### Finding a suitable band gap among crystals of space group C2/m that contain bromine

The aim is to find, among 8 crystals of space group C2/m that contain bromine, a crystal with a band gap of 0.770 eV, allowing 0.050 eV. Calculations with r2SCAN+D3(BJ) in the unnamed plane-wave code are done for one candidate after another. The formation energy of every candidate is already known from earlier calculations and is collected below.

| candidate | formation energy (eV/atom) |
|---|---|
| Bi2IBr | -0.590 |
| SbBr3O | -0.835 |
| NbBr3O | -1.718 |
| TaBr3O | -1.811 |
| LiAsBr4 | -1.051 |
| BiBr | -0.669 |
| PaBr3O | -2.450 |
| IrBr3 | -0.599 |

Earlier results give a useful pointer here: among crystals of space group C2/m that contain bromine, those with a higher formation energy tend, in most cases, to have a smaller band gap.

Starting with NbBr3O, we obtain a band gap of 1.608 eV.

This is too high, so a crystal with a higher formation energy is chosen next: LiAsBr4, with a formation energy of -1.051 eV/atom. It gives 2.151 eV.

For LiAsBr4, the value moved the wrong way despite its formation energy, which shows that other factors play a part. The search goes on. Being above the target, this result leads us to Bi2IBr, which has a higher formation energy of -0.590 eV/atom. The calculation returns 0.793 eV.

The search thus ends with this crystal, which matches the target of 0.770 eV within the tolerance. In total it took three runs.